# Crystals of space group P4mm that contain arsenic: selection by density

This search covers 9 crystals of space group P4mm that contain arsenic. The target is a density of 5.071 g/cm³, within 0.100 g/cm³, calculated with MACE-MPA-0 in MACE for one candidate at a time. The following table lists the mean atomic mass of each candidate, which is already known.

```
candidate    mean atomic mass (u)
K2Ca2AsP                     44.0
LaZn2AsC                     71.3
NaTi2AsC                     41.1
Ba2ZrHfAs4                  105.5
BaPd2AsP                     91.2
Cu4SnAs                      74.6
NaLiFe2As2                   48.6
K2Ca2BiAs                    73.7
Li4Fe4BiAs3                  57.1
```

Within crystals of space group P4mm that contain arsenic, earlier data show that crystals with a higher mean atomic mass mostly also have a higher density. This is used to direct the search. The calculation for NaTi2AsC, the first candidate, gives a density of 3.432 g/cm³. This is too low, so a crystal with a higher mean atomic mass is taken next: Li4Fe4BiAs3, whose mean atomic mass is 57.1 u. It gives 6.108 g/cm³. A linear estimate places the target at a mean atomic mass of about 50.9 u. Among the remaining candidates, NaLiFe2As2 is nearest with 48.6 u, and its result is 5.107 g/cm³. This matches the target of 5.071 g/cm³ within the tolerance, so the search is complete.